### Which biaxial strain in the (111) plane gives Li2Zn3Te4 (P-43m) the wanted density

This entry records a search over biaxial strain in the (111) plane for Li2Zn3Te4 (P-43m). The target is a density of 5.111 g/cm³, within 0.010 g/cm³, and each run is a PBEsol calculation in VASP. The available runs cover -1.6, -0.8, 0, +0.8 and +1.6 % and nothing in between.

I start at -0.8 % and get 5.168 g/cm³.

At this point the value was too high, and it is known that stretching a crystal usually lowers its density. Following that, I tried 0 %, which gave 5.114 g/cm³.

That is close enough, so no further runs were needed.